We want to find, among 15 crystals of space group Cm, one with a band gap of 1.55 eV give or take 0.20 eV. Each candidate is calculated in turn using the unnamed code with HSE03. Before these calculations, the crystal structures had been relaxed with PBEsol.

We already have the mean atomic mass of all candidates. Here it is:

| candidate | mean atomic mass (u) |
|---|---|
| ScAl6InN8 | 27.1 |
| Si2Sn | 58.3 |
| MgCd4O5 | 55.4 |
| CrWN2 | 66.0 |
| Sn2Bi2Te5 | 143.7 |
| Sc3AlGaN5 | 30.2 |
| ZnSnTe2 | 109.8 |
| Sc2TiSiO7 | 25.3 |
| Sc3AlBN5 | 24.3 |
| TaCrN2 | 65.2 |
| CrMoN2 | 44.0 |
| Sc2SiGeO7 | 27.5 |
| Ta3NbO8 | 63.6 |
| Ge2Bi2Te5 | 133.5 |
| Pb2Bi2Te5 | 163.4 |

Earlier results for crystals of space group Cm show that those with a higher mean atomic mass mostly have a smaller band gap. This guides which candidate to try next.

We start with ZnSnTe2, which gives 0.00 eV.

Below target. Going to a lower mean atomic mass, we calculate CrWN2 (66.0 u) and get 0.00 eV.

That is too low, so we move to a crystal with a lower mean atomic mass: Sc2SiGeO7, at 27.5 u. It gives 6.26 eV.

A straight line through the last two results puts the target at a mean atomic mass of about 56.5 u. Of the candidates left, MgCd4O5 comes nearest with 55.4 u, and it gives 1.29 eV.

Since we fell short, the next choice is CrMoN2, with a lower mean atomic mass of 44.0 u. Its result is 0.00 eV.

The rule of thumb did not hold for CrMoN2, whose result moved away from the target. So mean atomic mass alone does not decide it. Since we fell short, the next choice is Sc3AlGaN5, with a lower mean atomic mass of 30.2 u. Its result is 1.55 eV.

Since the value is within the tolerance, this is the crystal the search was meant to find.